Which of 14 crystals that contain phosphorus has a volume per atom of 30.37 Å³, within 0.80 Å³? We calculate the volume per atom for one candidate at a time with PBE in VASP. We already have the mean atomic mass for all candidates. The table lists it.

| candidate | structure | mean atomic mass (u) |
|---|---|---|
| Be3PdP3 | Pm-3m | 32.3 |
| Ga2P | I4/mmm | 56.8 |
| PTe3 | P4/mmm | 103.4 |
| BaZrP | P-6m2 | 86.5 |
| GaP2 | P3m1 | 43.9 |
| YP | zinc blende | 59.9 |
| AlGa2P3 | P6_3mc | 43.2 |
| Ta2AuP3 | P6/mmm | 108.6 |
| Al3BP4 | P3m1 | 27.0 |
| BP | CsCl type | 20.9 |
| LaPt3P | P4/nmm | 151.0 |
| Ga2SbP3 | P6/mmm | 59.0 |
| RbP2 | Pmmm | 49.1 |
| PN | Pnma | 22.5 |

In crystals that contain phosphorus, a higher mean atomic mass tends to come with a larger volume per atom. Earlier results show this, and it steers the next pick.

1. We start with RbP2, which gives 24.25 Å³.
2. This lies below the target. We move to a higher mean atomic mass and pick BaZrP (86.5 u). It gives 30.69 Å³.

That matches the target of 30.37 Å³. The search ends here.